# Data on crystals that contain lanthanum: selection by maximum lasting d-shell moment

Which of 10 crystals that contain lanthanum has a maximum lasting d-shell moment of 1.784 μB, within 0.100 μB? The maximum lasting d-shell moment is calculated for one candidate at a time, with PBEsol+DMFT in w2dynamics. Prior to these calculations, all structures were relaxed with HSE06. The calculations assume a paramagnet at 600 K.

Values of the maximum instantaneous d-shell moment from earlier calculations are given below for all candidates.

| candidate | structure | max. instantaneous moment of a d shell (μB) |
|---|---|---|
| La2MnCdO6 | R3 | 3.168 |
| La2MnCdO6 | R-3 | 3.170 |
| Ba2LaRuO6 | P-1 | 2.698 |
| La2TaNbS8 | C2 | 1.629 |
| La2NiSe4 | I4/mmm | 1.080 |
| La2MgMnO6 | R-3 | 3.122 |
| LaNbS4 | C2/c | 1.630 |
| La2InFeO6 | R-3 | 4.717 |
| Ba2LaRuO6 | R-3 | 2.700 |
| La2TiInO6 | R-3 | 1.328 |

A trend known from earlier results for crystals that contain lanthanum was used: a larger maximum instantaneous d-shell moment mostly goes with a larger maximum lasting d-shell moment.

The search begins with La2MnCdO6 (R3), which gives 2.968 μB.

A crystal with a smaller maximum instantaneous d-shell moment is required, as the last value is too high. Ba2LaRuO6 (P-1), whose maximum instantaneous d-shell moment is 2.698 μB, yields 2.384 μB.

With the result too high, LaNbS4 is taken next, as its maximum instantaneous d-shell moment of 1.630 μB is smaller. It gives 0.000 μB.

The search was stopped after three runs. A maximum instantaneous d-shell moment between 1.630 μB and 2.698 μB is expected for the wanted crystal, as inferred from the results collected and from the rule followed in the search. None of the candidates left untried lies in that interval. Of the crystals computed, Ba2LaRuO6 (P-1) came closest, with 2.384 μB.